For 11 crystals that contain phosphorus, the effective hole mass is computed one by one with PBEsol using VASP 6.6.1, until a value of 0.13 mₑ within 0.02 mₑ is found. The table below lists the candidates together with their minimum direct gap, as obtained in earlier calculations.

```
candidate	minimum direct gap (eV)
AlIn4P5 (I-4m2)	1.0
Li3P (P6/mmm)	1.5
AlB4P4N (R3m)	1.9
CsAg2PS4 (I-42m)	1.8
B4AsP3 (R3m)	2.6
Al5Sb2P3 (I-4m2)	0.8
Al3BAsP3 (Pmm2)	0.6
ScGa2In3P6 (Cm)	0.9
ScAlP2 (P-4m2)	1.2
Ga2AsP (P-4m2)	1.0
Ga2In3AsP4 (R3m)	0.4
```

The choice is guided by earlier results for crystals that contain phosphorus, in which the effective hole mass is mostly larger where the minimum direct gap is larger. The first crystal calculated is B4AsP3, with an effective hole mass of 0.27 mₑ. Too high a value calls for a smaller minimum direct gap, and CsAg2PS4, with 1.8 eV, is calculated next, yielding 0.68 mₑ. For CsAg2PS4, the rule of thumb fails, as the result departs from the target. Other factors besides the minimum direct gap must play a part, and the search proceeds. As the value lies above the target, Ga2In3AsP4 is selected, having a smaller minimum direct gap of 0.4 eV. It gives 0.11 mₑ. The crystal looked for is thus identified, its result matching the target of 0.13 mₑ.